Target minimum direct gap for Ga5CuSe8 (P-42m): search over strain along [110] under uniaxial stress

This search targets a minimum direct gap of 0.432 eV, within 0.005 eV, for Ga5CuSe8 (P-42m), varying the strain along [110] under uniaxial stress. All runs use LDA in CP2K. Runs can be performed at -3.6, -2.4, -1.2 and 0 %, and at no other setting.

The search starts at 0 %, with a result of 0.483 eV. The first run used the extreme setting at one end of the available range, and its value was already too high. Only settings on one side of it could therefore bring the value down, and the next run used −2.4 %, which gave 0.431 eV. This meets the target within the tolerance. In total, two runs were needed.